Among 13 crystals that contain gallium, we look for a formation energy of -0.305 eV/atom, allowing a tolerance of 0.010 eV/atom. The formation energy is computed with PBE+D3(BJ) in GPAW 26.7.0, one candidate at a time. The table below lists the mean nearest-neighbour distance of the candidates, as obtained in earlier calculations.

| candidate | structure | mean nearest-neighbour distance (Å) |
|---|---|---|
| Ga4Tl4Se7S | P3m1 | 2.58 |
| Ga4In4Se7S | P3m1 | 2.55 |
| GaCuCl4 | Cmmm | 2.40 |
| Al3GaIn4Se4S4 | Pm | 2.48 |
| Ga8Te2Se5S | P3m1 | 2.48 |
| GaTe | rock salt | 2.90 |
| Ga3InTe4 | P3m1 | 2.63 |
| Ga5InTe5Se | Cm | 2.58 |
| Ga3In3Te2Se4 | Cm | 2.57 |
| Ga3In3Se4S2 | Cm | 2.48 |
| GaAgSb2Se5 | P3m1 | 2.74 |
| Ga4Te3Se3 | P2/m | 2.61 |
| AlGa2InSe4 | P3m1 | 2.52 |

The choice of the next candidate follows a tendency seen in earlier results for crystals that contain gallium, where a larger mean nearest-neighbour distance mostly goes with a higher formation energy.

The first candidate is GaCuCl4, with a formation energy of -0.892 eV/atom. With the result below the target, we continue with GaAgSb2Se5, whose mean nearest-neighbour distance is larger at 2.74 Å. It gives -0.281 eV/atom. The value exceeds the target, so we turn to a smaller mean nearest-neighbour distance and calculate Ga3InTe4 (2.63 Å), which yields -0.293 eV/atom. A linear estimate from the last two results places the target near a mean nearest-neighbour distance of 2.52 Å. The closest remaining candidate is AlGa2InSe4 (2.52 Å), which yields -0.553 eV/atom. A straight line through the last two results puts the target at a mean nearest-neighbour distance of about 2.62 Å. Of the crystals left, Ga4Te3Se3 comes nearest, with 2.61 Å, and gives -0.309 eV/atom. This crystal is therefore the one that was sought, and the search ends after five runs.